### Locating a target elastic constant C13 among crystals that contain zirconium

This search covers 12 crystals that contain zirconium, and the aim is an elastic constant C13 of 108.5 GPa within 4.0 GPa. Candidates are calculated one by one with r2SCAN in the unnamed plane-wave code. Each candidate's volume per atom, known from earlier calculations, appears in the following table.

```
candidate            volume per atom (Å³)
ZrTaGe2 (R-3m)                     19.065
ZrCuN2 (P3m1)                      11.938
ZrHfGe2O8 (I-4)                    10.404
ZrSn3S8 (R-3m)                     23.831
ZrPt8 (I4/mmm)                     15.721
ZrHfCN (P3m1)                      12.334
ZrIrP2 (P4/nmm)                    15.993
ZrNb3N4 (P-6m2)                    10.958
Zr5Sn3 (P6_3/mcm)                  22.773
Ba3ZrHf2O9 (P4/mmm)                14.674
Zr2HfTiN4 (P4/mmm)                 11.399
ZrTiC2 (P-3m1)                     11.623
```

Among crystals that contain zirconium, a larger volume per atom has mostly gone with a lower elastic constant C13 in earlier results. The choice of candidates follows this trend. The first candidate is ZrHfCN, with an elastic constant C13 of 91.2 GPa. The value lies below the target, so the search turns to a smaller volume per atom and takes ZrNb3N4, at 10.958 Å³. This gives 150.8 GPa. A straight line through the last two results puts the target at a volume per atom of about 11.935 Å³. Of those left, ZrCuN2 comes nearest (11.938 Å³), and it gives 105.8 GPa. Its value matches the target of 108.5 GPa within the tolerance, so the search ends here.